# Setting the volume per atom of Si5C3 (Cm) by means of biaxial strain in the (001) plane

The task is to find the biaxial strain in the (001) plane at which the volume per atom of Si5C3 (Cm) reaches 12.548 Å³, within 0.020 Å³. Calculations with PET-OMat-S in UPET answer this. Calculations are available only at -2.4, -1.6, -0.8 and 0 %.

The search starts at 0 %. The result is 12.831 Å³.

A result that is too high calls for a change of setting. The change is chosen because stretching a crystal usually gives it more volume. −1.6 % is taken next. It yields 12.548 Å³. The result matches the target of 12.548 Å³ within the tolerance. No further run is needed.